**The pressure at which HfPbSO2 (P4/mmm) reaches the wanted lattice parameter a**

The question was which pressure brings the lattice parameter a of HfPbSO2 (P4/mmm) to 4.075 Å, give or take 0.007 Å. I answered it with PBE runs in Quantum ESPRESSO 7.5. Keep in mind that the settings are limited to 0, 5, 10 and 15 GPa.

The starting point was 10 GPa, which gave 4.062 Å. The value so far is too low. We know that pressure usually shortens the lattice parameters. So I tried 0 GPa next. It gives 4.136 Å.

The target lies between the results at 0 GPa and 10 GPa. So I tried 5 GPa, which lies between them. It gave 4.097 Å. 5 GPa and 10 GPa are neighbours among the settings. The target of 4.075 Å lies between their results, but neither is within the tolerance. The closest is 10 GPa, with 4.062 Å. A straight line between the two reaches the target at about 8.1 GPa.

Here are all the runs, in the order I made them.

```
pressure (GPa),a (Å)
10,4.062
0,4.136
5,4.097
```